## Screening crystals that contain vanadium for a given Debye temperature

Among 13 crystals that contain vanadium, one is sought whose Debye temperature equals 561.6 K within 20.0 K. Each candidate is calculated in turn with PET-OMat-S in UPET 0.3.1. The following table summarizes the mean nearest-neighbour distance of the candidates, as obtained in earlier calculations.

```
candidate	structure	mean nearest-neighbour distance (Å)
VWB2	Amm2	2.06
Zr2HfVN4	Pmm2	2.21
NbVCrN3	P-62c	1.94
TiV2Fe3	P-3m1	2.48
V6GaPb	Pm-3	2.40
VRh3	Cu3Au type	2.69
HfV2WN4	P3m1	2.13
HfTiVN3	Imm2	2.11
Nb3VO8	Cmmm	2.03
ScVB2	P2_1/m	2.07
NbV2Zn	Ama2	2.51
Zr3VN	Cmcm	2.38
V2GePb	Pmmm	2.71
```

The choice is guided by earlier results for crystals that contain vanadium, in which a larger mean nearest-neighbour distance was mostly accompanied by a lower Debye temperature.

1. For the first candidate, V6GaPb, the calculated Debye temperature is 207.6 K.
2. This is too low, so the next candidate should have a smaller mean nearest-neighbour distance: NbVCrN3, with 1.94 Å. It gives 680.4 K.
3. Drawing a straight line through the two most recent results points to a mean nearest-neighbour distance near 2.06 Å. Among the crystals left, VWB2, at 2.06 Å, is nearest, and its result is 673.6 K.
4. Because the last result is too high, the search moves to a crystal with a larger mean nearest-neighbour distance, namely Zr2HfVN4 (2.21 Å). The result is 550.8 K.

That result is within the tolerance, so this is the crystal that was sought.